### The shear modulus as a selection criterion for crystals of space group Pmn2_1

This experiment searches 13 crystals of space group Pmn2_1 for a shear modulus of 114 GPa, allowing 4 GPa either way. Each candidate is calculated separately with PET-MAD-S 1.6, using UPET.

The following values of mean nearest-neighbour distance come from earlier calculations on the candidates.

| candidate | mean nearest-neighbour distance (Å) |
|---|---|
| TaPtSi2 | 2.55 |
| Zr2SiGe | 2.63 |
| Ga2InSbAsP | 2.48 |
| PdPtGe2 | 2.49 |
| ZrTaSi2 | 2.52 |
| HfTiN | 2.14 |
| GaAlN2 | 1.90 |
| SiCN2 | 1.54 |
| In2SbP | 2.62 |
| GePb2C | 2.42 |
| NbMoS4 | 2.38 |
| IrAsS | 2.38 |
| Ag2PdSn | 2.85 |

Earlier results for crystals of space group Pmn2_1 show that those with a larger mean nearest-neighbour distance mostly have a lower shear modulus. This guides the choice of the next candidate.

We start with GaAlN2. Its shear modulus comes out as 119 GPa.

The result lies above the target, which points to a larger mean nearest-neighbour distance. The next candidate is NbMoS4, with 2.38 Å, and it gives 68 GPa.

Because the last result falls short of the target, HfTiN is taken next for its smaller mean nearest-neighbour distance of 2.14 Å. Its result is 113 GPa.

That is within the tolerance, so this is the crystal the search was meant to find.